For B (R-3m), the pressure was varied to bring the band gap to 1.733 eV, within 0.010 eV. Each run was an HSE06@PBE calculation in GPAW 26.7.0. All crystals had first been relaxed with PBEsol, and these structures were then used for the calculations. For this question, the available settings were 0, 2.5, 5, 7.5 and 10 GPa, and each run used one of these values.

I started at 0 GPa, which gave 1.888 eV.
With the first result too high at the outermost setting, only one direction was left to search. I then ran 2.5 GPa, and it gave 1.821 eV.
A straight line through the last two runs reached the target at about 5.8 GPa. The nearest available setting was 5 GPa, which gave 1.759 eV.
The change went the right way but fell short of the target, so I went further, to 7.5 GPa. It gave 1.699 eV.
Although the target of 1.733 eV fell between the results of 5 GPa and 7.5 GPa, neither of these neighbouring settings came within the tolerance, so the search found no setting. The nearest result was 1.759 eV, obtained with 5 GPa. Linear interpolation placed the target at roughly 6.1 GPa.